# Selecting one of the crystals that contain gallium by its band gap

The task is to find, among 14 crystals that contain gallium, one with a band gap of 3.750 eV ± 0.100 eV. Candidates are calculated one after another with LAK in VASP. Lattice and atomic positions were taken from an earlier relaxation carried out with r2SCAN. The table gives the known mean atomic mass of all candidates.

| candidate | mean atomic mass (u) |
|---|---|
| AlGaB2N4 (R3m) | 21.8 |
| Sc3GaN4 (C2/m) | 32.6 |
| SrGaSiH (P3m1) | 46.6 |
| GaInP2 (R-3m) | 61.6 |
| GaInTe2 (I4/mcm) | 109.9 |
| Ga5InSb5As (Cm) | 95.6 |
| ScAlGa3InN6 (R3) | 40.0 |
| YGaPt (P-62m) | 117.9 |
| Ga2AsP (Cm) | 61.3 |
| Ga5InSbAs5 (P3m1) | 80.0 |
| Ga3SbN2 (R3) | 59.8 |
| Nb3Ga (Pm-3n) | 87.1 |
| Nb6AlGa (Pm-3) | 81.8 |
| GaIn2Se3 (Immm) | 89.4 |

Among crystals that contain gallium, a higher mean atomic mass has mostly gone together with a smaller band gap in earlier results. The search uses this as a guide.

1. The first candidate is Nb3Ga, with a band gap of 0.000 eV.
2. Because the last result falls short of the target, AlGaB2N4 is taken next for its lower mean atomic mass of 21.8 u. Its result is 3.681 eV.

That is within the tolerance, so this is the crystal the search was meant to find.